This section looks for a crystal among 11 crystals that contain lithium whose band gap is 2.098 eV, within 0.100 eV. Candidates are calculated one after another with LDA in GPAW. All structures were first relaxed with PBEsol, and these relaxed structures were used here. Already available for all candidates is the mean atomic mass, given in this table.

```
candidate	structure	mean atomic mass (u)
LiAgPbN2	P-4m2	70.00
LiZrSiAs	P4/nmm	50.29
LiLaTi2O6	I-42m	33.76
LiInSe2	I4_1/amd	69.93
LiSbBr2F2	Pmn2_1	54.42
LiCoAs	P4/nmm	46.93
LiLu2Pt	Heusler	137.99
Li8S3O	Pm-3m	13.97
LiAlO2	Pna2_1	16.48
LiSiBS4	I-4	24.87
LiBiSe3	R-3c	90.57
```

For crystals that contain lithium, earlier results suggest that the band gap is mostly smaller where the mean atomic mass is higher. Candidates are chosen with this in mind.

1. The first candidate is LiZrSiAs, and its band gap comes out as 0.000 eV.
2. That is too low, so a crystal with a lower mean atomic mass comes next: Li8S3O, with 13.97 u. It gives 2.860 eV.
3. Drawing a straight line through the last two points, the target lies near a mean atomic mass of 23.65 u. The closest candidate left is LiSiBS4, at 24.87 u, with a result of 3.299 eV.
4. The result for LiSiBS4 moved away from the target, against the rule of thumb, so mean atomic mass is not all that counts. The search goes on. With the result too high, LiCoAs follows, having a higher mean atomic mass of 46.93 u. It gives 0.000 eV.
5. The last two results, joined by a straight line, point to a mean atomic mass near 32.90 u. Next is LiLaTi2O6, whose mean atomic mass of 33.76 u is the closest remaining. The result is 2.095 eV.

Here the search is complete. This is the crystal that matches 2.098 eV.